For BN (P6_3/mmc), the biaxial strain in the (0001) plane is sought that brings the minimum direct gap to 3.68 eV, within 0.02 eV, using optB88-vdW calculations in SIESTA 5.4.2. The geometries used here were relaxed with rev-vdW-DF2 in an earlier step. Only the settings -2, -1, 0, +1 and +2 % can be computed.

Run one, at +1 %: 3.45 eV. One run cannot show the direction for a value below the target. A run at −1 % is added and gives 3.61 eV. The linear estimate from the last two runs is about −1.9 %. The closest setting available is −2 %, which gives 3.69 eV. This matches the target within the tolerance. The search ends here, after three runs.

All runs described above are listed below in the order they were made.

| strain (%) | minimum direct gap (eV) |
|---|---|
| 1 | 3.45 |
| −1 | 3.61 |
| −2 | 3.69 |